### Pressure as a control on the lattice parameter c of GaCuO2 (Cmc2_1)

Our target is a lattice parameter c of 9.5672 Å for GaCuO2 (Cmc2_1), within 0.0200 Å. We vary the pressure and calculate each setting with PBEsol in VASP 6.6.1. We treat the settings as a discrete list: 0, 2.5, 5, 7.5 and 10 GPa. A run at any value outside this list is not possible.

We start with 0 GPa and obtain 9.8649 Å. So far the result is too high. We know that pressure usually shortens the lattice parameters. This points us to 2.5 GPa, and the run there gives 9.7531 Å. If we draw a straight line through the last two results, it hits the target near 6.7 GPa. At 7.5 GPa, the nearest setting, we obtain 9.5633 Å. With this value inside the tolerance, the search is complete after three runs.